### The biaxial strain in the (11-20) plane at which Ni5Te8 (P-3m1) attains a chosen volume per atom

We next determine the biaxial strain in the (11-20) plane that gives Ni5Te8 (P-3m1) a volume per atom of 21.69 Å³, within 0.03 Å³, through a series of PBE calculations in VASP 6.6.1. Runs are available at -0.8, 0, +0.8 and +1.6 % and at no other settings.

A first run at 0 % returns 21.90 Å³.

The value so far is too high. Since stretching a crystal usually gives it more volume, the next run moved to -0.8 %, which gave 21.68 Å³. The result falls within the tolerance, so this setting is the one we keep.